The question here is at which biaxial strain in the (001) plane the density of Mg2ZnCdS4 (I-42m) reaches 3.33 g/cm³, within 0.01 g/cm³. Calculations with PET-MAD-S 1.6 in UPET 0.3.1 are used to answer it. Within this work, runs are possible at -2.4, -1.2, 0, +1.2 and +2.4 % and at no other settings.

At +2.4 %, the first run yields 3.24 g/cm³.

It is known that stretching a crystal usually lowers its density. With the present value too low, the next run therefore uses 0 %, which yields 3.28 g/cm³.

The last two runs, joined by a straight line, place the target at about −3.0 %. At −2.4 %, the nearest setting to that, the result is 3.33 g/cm³.

With this value inside the tolerance, the search is complete after three runs.